In this exercise we ask at which biaxial strain in the (001) plane the maximum zone-centre phonon frequency without LO shift of SnO2 (I4_1/amd) reaches 668.26 cm⁻¹, within 6.00 cm⁻¹. We answer it with revPBE+D3(BJ) calculations in the unnamed code. Only the settings -1.2, 0, +1.2 and +2.4 % are open to us, so we work with these.

At 0 %, the first calculation gives 714.96 cm⁻¹. The value is above the target, but a single run does not show the direction. A second run at +2.4 % gives 655.88 cm⁻¹. The results at 0 % and +2.4 % lie on either side of the target. A run at +1.2 %, between them, gives 685.35 cm⁻¹. No setting meets the target. The neighbouring settings +1.2 % and +2.4 % give results on either side of 668.26 cm⁻¹, yet both miss the tolerance. Of the two, +2.4 % comes closest with 655.88 cm⁻¹. Drawing a straight line between them, we would expect the target at about +1.9 %.